**WN (WC type): adjusting the biaxial strain in the (0001) plane to set the volume per atom**

To find the biaxial strain in the (0001) plane at which WN (WC type) has a volume per atom of 9.95 Å³ (within 0.01 Å³), I ran PET-OMAD-S calculations in UPET 0.3.1. We can run the calculations at -2.25, -1.5, -0.75 and 0 % and at no other setting.

Starting at 0 %, the result is 10.11 Å³. So far the value is too high. The next setting follows from the fact that stretching a crystal usually gives it more volume, which points to -0.75 %. Its result is 10.03 Å³.

The straight line through the two most recent points crosses the target at about -1.50 %. Running at -1.5 %, the nearest option, gives 9.95 Å³. The value is acceptably close to 9.95 Å³, so no further runs are needed.

For reference, this is the full list of runs, in the sequence they were carried out:

| strain (%) | volume per atom (Å³) |
|---|---|
| 0 | 10.11 |
| -0.75 | 10.03 |
| -1.5 | 9.95 |